Tuning the mean nearest-neighbour distance of AlAs (zinc blende) through the strain along [001] under uniaxial stress

The aim of this part of the work was to locate the strain along [001] under uniaxial stress for which the mean nearest-neighbour distance of AlAs (zinc blende) equals 2.4630 Å within a tolerance of 0.0009 Å. The calculations were carried out with PET-MAD-S 1.6 in UPET. Since runs are possible only at 0, +1.5, +3 and +4.5 %, the answer is restricted to these values.

At +4.5 %, the initial run gives 2.4754 Å. It is known that stretching a crystal usually moves its atoms apart. As the current result was too high, this pointed to +1.5 % as the next setting, and the run there gave 2.4648 Å. Because the value moved towards the target but fell short, we went on to 0 %, where the calculation yields 2.4601 Å. The search closed without success. Of the two adjacent settings 0 % and +1.5 %, whose results enclose the target of 2.4630 Å, +1.5 % comes nearer with 2.4648 Å, but still lies outside the tolerance, as does the other. Interpolating linearly between them gives about +0.9 % for the target.